For LaNbO4 (C2/c), which biaxial strain in the (010) plane gives an in-plane stress of 1.17 GPa within 0.20 GPa? Calculations with MACE-MPA-0 in MACE answer this. The calculations cover -1, -0.5, +0.5 and +1 %. No other settings are available.

Run 1 at +1 % gives 2.11 GPa.

Current result: too high. From physics, more stretching needs more tensile stress. So the search moves to +0.5 %. Result: 1.07 GPa.

This is within the tolerance. The search ends after two runs.

Interpolated estimate for exactly 1.17 GPa: about +0.548 %.